**Selecting from crystals that contain nickel by volume per atom**

The question here is which of 12 crystals that contain nickel has a volume per atom of 11.94 Å³, within 0.20 Å³. The volume per atom is calculated one candidate at a time with PET-MAD-S 1.6 in UPET 0.3.1. To guide the choice, the table below gives the known mean atomic mass of every candidate.

| candidate | structure | mean atomic mass (u) |
|---|---|---|
| Al6NiCu2Ru3 | Cmmm | 54.2 |
| Co2NiSi6 | P-3m1 | 38.3 |
| Ni3Pt3Sn2 | P-4m2 | 124.8 |
| VNi2 | Immm | 56.1 |
| Ni3Sn2P2 | R-3m | 67.9 |
| CoNiGe2 | Pmc2_1 | 65.7 |
| NiPtGe | Pmmn | 108.8 |
| Al2NiRu | Cmmm | 53.4 |
| Ni2HN | P-4m2 | 33.1 |
| Al7NiPt2Ru4 | P4mm | 74.4 |
| NiPtGe2 | P2_1/m | 99.8 |
| AlGaNi2 | P4/mmm | 53.5 |

Among crystals that contain nickel, a higher mean atomic mass has mostly gone together with a larger volume per atom in earlier results. The search uses this as a guide.

The first candidate is Ni2HN, and its volume per atom comes out as 8.42 Å³.

Since the value is too low, the next candidate is Al7NiPt2Ru4, with a higher mean atomic mass of 74.4 u. Its result is 13.35 Å³.

A straight line through the last two results places the target at a mean atomic mass of about 62.6 u. The closest remaining candidate is CoNiGe2 (65.7 u), which gives 13.06 Å³.

Since the value is too high, the next candidate is AlGaNi2, with a lower mean atomic mass of 53.5 u. Its result is 11.81 Å³.

This is the crystal that was looked for, so the search ends here.